**Crystals that contain carbon with a specified volume per atom**

Among 12 crystals that contain carbon, a crystal is sought whose volume per atom is 11.5 Å³ ± 0.3 Å³. Candidates are calculated one by one with PBE+D3(BJ) in CP2K.

For every candidate the mean atomic mass is available in advance:

| candidate | mean atomic mass (u) |
|---|---|
| Si5SnC6 (P31m) | 28 |
| Si4GeC3 (P-43m) | 28 |
| Ge3C (P3m1) | 57 |
| Si4Ge3C (Amm2) | 43 |
| GePb4C3 (Amm2) | 117 |
| SiC (wurtzite) | 20 |
| ZnCO3 (R-3c) | 25 |
| Si4GeC3 (Amm2) | 28 |
| Si5GeC6 (P31m) | 24 |
| Si5PbC6 (P31m) | 35 |
| P2C (Pa-3) | 25 |
| Si2GeC (R3m) | 35 |

For crystals that contain carbon, earlier results indicate that the volume per atom is mostly larger where the mean atomic mass is higher. The search uses this as a guide. Calculation begins with Si5SnC6, which gives 11.1 Å³. The result falls short of the target. The next candidate has a higher mean atomic mass: Si5PbC6 (35 u), giving 11.4 Å³. This crystal is the one sought, and the search ends after two runs.